This problem asks for the pressure that brings the volume per atom of Pd3Pt2Si3Ge2 (P3m1) to 16.2 Å³, within 0.1 Å³. Each run is an r2SCAN calculation in VASP 6.6.1. Runs are possible at 0, 2.5, 5 and 10 GPa, and at no intermediate or other setting.

The search begins at 0 GPa, where the result is 16.9 Å³. With the value too high, the choice of the next setting follows from physics: pressure lowers the volume per atom. The run at 5 GPa gives 16.3 Å³. The target is thus met within the tolerance, and the search concludes after two runs.